Among 13 crystals that contain zirconium, one is sought whose density equals 5.78 g/cm³ to within 0.30 g/cm³. Calculations with EAM in LAMMPS 22 Jul 2025 are made for a single candidate at a time. Each candidate's mean atomic mass is known beforehand and is given in the table below.

```
candidate    structure  mean atomic mass (u)
ZrTaW             Imma                152.00
ZrAg         CsCl type                 99.55
ZrTi2            P-6m2                 62.32
ZrTi2           P6/mmm                 62.32
Zr2FeCo3          R-3m                 69.18
Zr2TiAl         P4/mmm                 64.32
Zr3Cu4Pd         Im-3m                 79.28
Zr2Ta             P3m1                121.13
ZrW6              Fmmm                170.61
ZrMo2      cubic Laves                 94.37
Zr9Pd11           I4/m                 99.58
ZrTi             P-6m2                 69.55
Zr3Al         P6_3/mmc                 75.16
```

The choice is guided by earlier results for crystals that contain zirconium, in which a higher mean atomic mass usually accompanies a higher density.

Starting with ZrTaW gives a density of 12.91 g/cm³. Since the result is above the target, Zr3Cu4Pd is chosen next for its lower mean atomic mass of 79.28 u. Its result is 8.42 g/cm³. This is too high, so a crystal with a lower mean atomic mass comes next: ZrTi2 (P6/mmm), whose mean atomic mass is 62.32 u. It gives 5.30 g/cm³. Drawing a straight line through the two latest results gives a mean atomic mass of about 64.93 u. Zr2TiAl, with 64.32 u, is the nearest of those remaining and gives 5.16 g/cm³. The rule of thumb fails for Zr2TiAl, whose result lies further from the target, so the mean atomic mass cannot be all that matters. The search continues from here. With the value below the target, a candidate with a higher mean atomic mass is needed, and ZrTi (69.55 u) gives 5.60 g/cm³. The result is within tolerance of the target, which identifies this as the crystal sought.